At which biaxial strain in the (001) plane does W3MoO12 (Pmm2) reach a band gap of 1.482 eV, within 0.003 eV? Runs with HSE06 in the unnamed plane-wave code answer this. Geometry came from a prior PBEsol relaxation. Runs are possible only at -1.6, -0.8, 0, +0.8 and +1.6 %.

The first calculation, at +1.6 %, returns 1.390 eV. Run one sat at the edge of the available settings and came out too low. With one side left to search, +0.8 % is next. Result: 1.428 eV. The last two runs put the target at about -0.34 % on a straight line. The closest setting, 0 %, gives 1.460 eV. Straight-line estimate: -0.55 %. Next run at -0.8 %, the nearest available, returns 1.484 eV. That meets the target of 1.482 eV within tolerance. Search closed after four runs.